For GaIn3Se4 (single layer), the biaxial strain in its plane is varied until the film height comes to 5.34 Å, within 0.01 Å. The calculations use PBEsol in VASP 6.6.1. The choice of setting is restricted to 0, +1, +2 and +4 %.

Starting at 0 % gives 5.38 Å. The value from the first run, taken at a range limit, exceeds the target. The search continues on the one open side with +2 %, which gives 5.30 Å. A linear estimate from the last two runs puts the target near +1.0 %. The next run is at +1 %, the closest setting available, and gives 5.34 Å. This matches the target within tolerance. Three runs in total.

The following table gives all runs in the order in which they were carried out.

| strain (%) | height (Å) |
|---|---|
| 0 | 5.38 |
| 2 | 5.30 |
| 1 | 5.34 |